Which of 8 films that contain chromium has an ionisation energy of 5.833 eV within 0.060 eV? To answer this, candidates were calculated one after another using r2SCAN as implemented in VASP.

For reference, the values of mean nearest-neighbour distance obtained in earlier calculations are summarised below for all candidates.

```
candidate       crystal structure    film  mean nearest-neighbour distance (Å)
Sr3CrN3(0001)              P6_3/m   5.2 Å                               2.0884
NaCrSe2(11-20)               R-3m   7.3 Å                               2.5679
CrCuS2(11-20)                 R3m   6.9 Å                               2.2470
NaCrS2(11-20)                R-3m   5.3 Å                               2.4102
YCrO3(001)                   Pnma  10.4 Å                               2.0115
CsCrCl3(100)                 C2/m   6.2 Å                               2.6212
NbCrO4(100)                 I-4m2   3.9 Å                               1.8828
KCrS2(11-20)                 R-3m   5.4 Å                               2.5037
```

Previous results for films that contain chromium show a general tendency for the ionisation energy to be lower when the mean nearest-neighbour distance is larger, and candidates were chosen with this in mind.

For NaCrSe2(11-20), taken first, the result is 4.594 eV. The value lies below the target. The next candidate, CrCuS2(11-20), has a smaller mean nearest-neighbour distance of 2.2470 Å and yields 5.157 eV. The result is under the target, so we moved to Sr3CrN3(0001), a crystal with a smaller mean nearest-neighbour distance (2.0884 Å). Its value is 2.279 eV. The result for Sr3CrN3(0001) moved away from the target, contrary to the rule of thumb, so the mean nearest-neighbour distance is evidently not the only factor. Since the result is too low, a candidate with a smaller mean nearest-neighbour distance was selected, namely NbCrO4(100) (1.8828 Å), which gives 5.867 eV. This crystal is therefore the one sought, and the search ends here.